**Selecting from crystals of space group P-43m by bulk modulus**

Which of 15 crystals of space group P-43m has a bulk modulus of 264.11 GPa, within 9.00 GPa? We answer this one candidate at a time. Each calculation uses PBEsol in VASP 6.6.1. The mean nearest-neighbour distances below are taken from earlier calculations, one per candidate.

```
candidate    mean nearest-neighbour distance (Å)
ScB3N4                                      1.69
RbK3Na4Te4                                  3.35
B4AsN3                                      1.69
Mg4AgAu3Sb4                                 2.78
Zn3BeS4                                     2.20
Ga3AlAs4                                    2.45
Zn3BeTe4                                    2.52
Be3CdTe4                                    2.50
Zr4CoIr3Sb4                                 2.66
Al4PN3                                      1.99
Cd3HgTe4                                    2.81
Ti4Ni4SiGe3                                 2.40
Ti3SiC4                                     1.96
Zn3BeSe4                                    2.32
Al3InAs4                                    2.49
```

Earlier results for crystals of space group P-43m show a pattern. Those with a larger mean nearest-neighbour distance mostly have a lower bulk modulus. This guides the choice.

The first calculation is for Al4PN3. It yields 155.85 GPa.

This is too low. So a crystal with a smaller mean nearest-neighbour distance comes next. That is ScB3N4, with a mean nearest-neighbour distance of 1.69 Å. It gives 271.66 GPa.

This crystal fits. The search is complete after two runs.